Selection among crystals of two elements by maximum atomic spin moment

Among 9 crystals of two elements, which one has a maximum atomic spin moment of 2.06 μB, to within 0.05 μB? Candidates are calculated one after the other with PW91 in VASP 6.6.1. The geometries were taken from an earlier relaxation carried out with PBE.

Values of the density of states near the Fermi level from earlier calculations are available for each candidate and are shown in the table below.

| candidate | DOS within 0.2 eV of the Fermi level (states/eV per atom) |
|---|---|
| Fe4Co3 (R-3m) | 1.2 |
| FeB (Pnma) | 0.8 |
| FeNi (R-3m) | 0.9 |
| FeNi (C2/m) | 1.0 |
| Ti3Mo (Fm-3m) | 2.1 |
| CrAu4 (I4/m) | 0.5 |
| CoIr (R-3m) | 1.5 |
| Fe7Ni (Im-3m) | 1.1 |
| FeCo (C2/m) | 1.0 |

Previous calculations on crystals of two elements show a tendency for the maximum atomic spin moment to be smaller when the density of states near the Fermi level is higher. This tendency informs the choice of the next candidate.

1. For FeCo, the first crystal considered, the calculation gives 2.56 μB.
2. Being above the target, this result points to a crystal with a higher density of states near the Fermi level. Fe4Co3, whose density of states near the Fermi level is 1.2 states/eV per atom, gives 2.50 μB.
3. The target has been exceeded, which calls for a higher density of states near the Fermi level. The next candidate is CoIr, with 1.5 states/eV per atom, and the result is 1.36 μB.

After three runs, the workflow stops with no result in the required range. The selection rule, applied to the values computed so far, indicates a density of states near the Fermi level between 1.2 states/eV per atom and 1.5 states/eV per atom for the wanted crystal. None of the candidates not yet computed lies in this range. The value closest to it is 2.50 μB, obtained for Fe4Co3.